Among 9 crystals of two elements, we look for one with a band gap of 2.5 eV within 0.1 eV, calculating the band gap with WC in ABINIT for one candidate at a time. A relaxation with rev-vdW-DF2 provides the crystal structures used here. The table below lists the known mean atomic mass of every candidate.

```
candidate         mean atomic mass (u)
BrF3 (Cmc2_1)                    34.22
CuO (P4/nmm)                     39.77
SnSe (rock salt)                 98.84
ClF3 (Cmc2_1)                    23.11
IF3 (Cmc2_1)                     45.97
CuO (wurtzite)                   39.77
BN (P6_3/mmc)                    12.41
CuO (rock salt)                  39.77
BN (P-6m2)                       12.41
```

Earlier results for crystals of two elements show that those with a higher mean atomic mass mostly have a smaller band gap. This guides the choice of candidates.

1. We calculate BrF3 first and obtain 1.9 eV.
2. The value falls short of the target, so we move to BN (P6_3/mmc), whose mean atomic mass of 12.41 u is lower. It gives 3.4 eV.
3. The last two results, joined by a straight line, point to a mean atomic mass of about 25.50 u. Among the candidates left, ClF3 with 23.11 u is nearest, and its result is 2.5 eV.

With this value within the tolerance, the search has found its crystal after three runs.